We look for a crystal with a transverse speed of sound of 2.600 km/s, give or take 0.100 km/s, among 12 crystals that contain silicon. The transverse speed of sound is computed for one candidate after another, with SevenNet-l3i5 in SevenNet. The following table gives the known mean atomic mass of each candidate.

```
candidate,mean atomic mass (u)
Ru2SiGe (Heusler),75.71
NiRuSiGe (P2_1),65.12
Hf2SiSnO8 (Pmmm),52.65
Mg2SiGeO6 (Cm),24.53
Ca6SiGeO2 (P4/mmm),37.32
Zr3SiC4 (P-43m),43.73
CoPt2Si6 (P-3m1),68.62
Si16Ge3C (P1),33.96
Ni6Pd2Si3Ge (Pm),60.16
HfSi5N8 (Pm),30.78
Co2NiPtSi8 (R3m),49.69
TiSiO4 (Cmmm),23.32
```

Past results for crystals that contain silicon point the way: a higher mean atomic mass has mostly come with a lower transverse speed of sound, and the choice follows from that.

1. We start with Ru2SiGe, which gives a transverse speed of sound of 1.812 km/s.
2. Below the target. NiRuSiGe has a lower mean atomic mass, 65.12 u, and gives 2.547 km/s.

This is the crystal we were looking for, so the search stops here.